## Si3N4 (P6_3/m): finding the biaxial strain in the (0001) plane for a given volume per atom

The volume per atom of Si3N4 (P6_3/m) is to be brought to 10.9 Å³, within 0.1 Å³, by choosing the biaxial strain in the (0001) plane. Each run is a PBEsol calculation in VASP. Calculations can only be run at the following settings: -2.4, -1.2, 0, +1.2 and +2.4 %.

A first calculation at 0 % yields 10.5 Å³.

The value so far is too low. Since stretching a crystal usually gives it more volume, the next setting to try is +2.4 %, which gives 10.9 Å³.

That lies within the tolerance, and the search is complete after two runs.